### Finding the share of Zn replaced by Mg that gives Zn4CdTe5 (Cm) the density I want

The aim is to locate the share of Zn replaced by Mg for which the density of Zn4CdTe5 (Cm) comes to 5.160 g/cm³ within 0.080 g/cm³, using PBEsol in VASP. The choice is restricted to 0, 37.5, 50, 75 and 100 %, since those are the only settings at which runs can be made.

The search begins at 50 %, which gives 4.929 g/cm³. This falls short of the target, but one point alone does not tell the direction, so the next run is at 100 %. It gives 4.193 g/cm³.

From a straight line through the last two runs, the target should be met at around 34 %. The closest setting is 37.5 %, and it gives 5.127 g/cm³. That meets the target within the tolerance, so we can stop here.